The aim is the biaxial strain in the (001) plane at which ZrN (rock salt) has a volume per atom of 12.441 Å³ (tolerance 0.030 Å³). Runs were done with r2SCAN in VASP. The setting can only take the values -1, 0, +1 and +2 %.

The initial calculation at 0 % gives 12.071 Å³.

The value so far is too low. Since stretching a crystal usually gives it more volume, the next setting to try is +2 %, which gives 12.456 Å³.

That is within the tolerance of the target, so the search stops here after two runs.

The exact value 12.441 Å³ lies at about +1.92 %, by interpolation between runs.